**A target mean nearest-neighbour distance among crystals of space group P6_3/m that contain oxygen**

We want a crystal with a mean nearest-neighbour distance of 1.1682 Å, to within 0.0300 Å, from a list of 9 crystals of space group P6_3/m that contain oxygen. The calculations, with PBEsol in VASP, go one candidate at a time. Each candidate comes with a known mean atomic mass, as listed here.

| candidate | mean atomic mass (u) |
|---|---|
| BaGaBCl2O3 | 42 |
| Ce3TaCl3O6 | 62 |
| Ge3Bi2O9 | 56 |
| SiAs2O7 | 29 |
| YH3O3 | 20 |
| LaH3O3 | 27 |
| BaGaBH2O3 | 33 |
| Ga3NO3 | 39 |
| InH3O3 | 24 |

In earlier results for crystals of space group P6_3/m that contain oxygen, the mean atomic mass and the mean nearest-neighbour distance have mostly risen together, so that a higher mean atomic mass meant a larger mean nearest-neighbour distance. The search follows this trend.

The first candidate is Ge3Bi2O9, whose mean nearest-neighbour distance comes out at 1.8088 Å. This is too high, so the next candidate should have a lower mean atomic mass: BaGaBH2O3, with 33 u. It gives 1.6604 Å. The last result lies above the target, which calls for a lower mean atomic mass. The candidate YH3O3, at 20 u, yields 1.1800 Å. This is close enough to the target of 1.1682 Å, so this crystal is the one the search was looking for, found after three runs.